The search covers 12 crystals that contain silicon for a minimum direct gap of 0.80 eV, within 0.20 eV. Each candidate is run separately with r2SCANh in VASP. The structures were relaxed beforehand with r2SCAN, a different method.

Already known for all candidates is the mean atomic mass:

| candidate | mean atomic mass (u) |
|---|---|
| SiGe5 (P-3m1) | 65.21 |
| Ca6SiSnO2 (P4/mmm) | 41.93 |
| SiGe (zinc blende) | 50.36 |
| Si3GeO8 (Pmmm) | 23.74 |
| SiGe7 (Pmn2_1) | 67.06 |
| SiGe (P-6m2) | 50.36 |
| ZrSiO4 (R-3m) | 30.55 |
| Si3N4 (P6_3/m) | 20.04 |
| CrSi2 (P6_222) | 36.06 |
| Ag2SiTe3 (Cmc2_1) | 104.44 |
| HfTiSi2O8 (Pmmm) | 34.21 |
| CdSiAsP (I2_12_12_1) | 61.60 |

Since a higher mean atomic mass has mostly meant a smaller minimum direct gap for crystals that contain silicon in earlier results, the next candidate is picked by its mean atomic mass. The search starts with Si3GeO8, which gives 5.95 eV. This is too high. The next candidate should have a higher mean atomic mass. SiGe7, at 67.06 u, gives 0.71 eV. With this result the search has found its crystal, after two runs.